For CdTe (zinc blende), we look for the share of Cd replaced by Zn that gives a volume per atom of 34.110 Å³, accepting a deviation of 0.300 Å³. The runs are done with LAMMPS 22 Jul 2025 at the Stillinger-Weber level. The runs can only be carried out at the following settings: 0, 25, 50, 75 and 100 %.

At 25 %, the first calculation gives 32.518 Å³. Too low. To learn the direction, we make a second run at 50 %, which yields 31.054 Å³. Since the result moved away from the target, we switch sides and run at 0 %, which yields 33.981 Å³. Since this value is within the tolerance, we stop here, after three runs.